We look for the share of Cu replaced by Pd that brings the lattice parameter a of CuRh (WC type) to 2.6680 Å, within 0.0040 Å, using PBE calculations in Quantum ESPRESSO 7.5. We can compute the crystal only at 0, 33.3, 66.7 and 100 %.

At 66.7 %, the calculation returns 2.7138 Å.

Too high. To find the direction, we add a run at 33.3 % and obtain 2.6815 Å.

Still short of the target, we push on to 0 %, which returns 2.6658 Å.

This one is within the tolerance, and the search finishes.

An interpolation between the runs places exactly 2.6680 Å near 4.7 %.